Which of 13 crystals that contain palladium gives a mean nearest-neighbour distance of 2.70 Å? We accept results within 0.01 Å. Calculations use EAM in LAMMPS, one candidate at a time.

The mean atomic mass is already known for every candidate. It is listed below.

```json
[
  {"candidate": "Co2Ni2PdPt", "structure": "P3m1", "mean atomic mass (u)": 89},
  {"candidate": "Ni4PdPt", "structure": "R-3m", "mean atomic mass (u)": 89},
  {"candidate": "FeCoPdPt", "structure": "Pmmm", "mean atomic mass (u)": 104},
  {"candidate": "Co2NiPd", "structure": "Pmmm", "mean atomic mass (u)": 71},
  {"candidate": "FePd3", "structure": "P4/mmm", "mean atomic mass (u)": 94},
  {"candidate": "CoNi2Pd", "structure": "P4/mmm", "mean atomic mass (u)": 71},
  {"candidate": "Co2Ni2Pd", "structure": "R-3m", "mean atomic mass (u)": 68},
  {"candidate": "Pd4Mo", "structure": "R-3m", "mean atomic mass (u)": 104},
  {"candidate": "Pd2Pt", "structure": "I4/mmm", "mean atomic mass (u)": 136},
  {"candidate": "FeCoNi2PdPt3", "structure": "Pmm2", "mean atomic mass (u)": 115},
  {"candidate": "FePd3Pt4", "structure": "P-4m2", "mean atomic mass (u)": 144},
  {"candidate": "Fe3Ni4Pd4Pt", "structure": "Pmm2", "mean atomic mass (u)": 85},
  {"candidate": "CoNiPd2", "structure": "Cmmm", "mean atomic mass (u)": 83}
]
```

The choice is guided by earlier results for crystals that contain palladium. They show that a higher mean atomic mass mostly comes with a larger mean nearest-neighbour distance.

We start with FeCoNi2PdPt3. The result is 2.57 Å. Below target. The next choice is FePd3Pt4, with a higher mean atomic mass of 144 u. Its result is 2.71 Å. This crystal meets the target of 2.70 Å within the tolerance. We stop here, after two runs.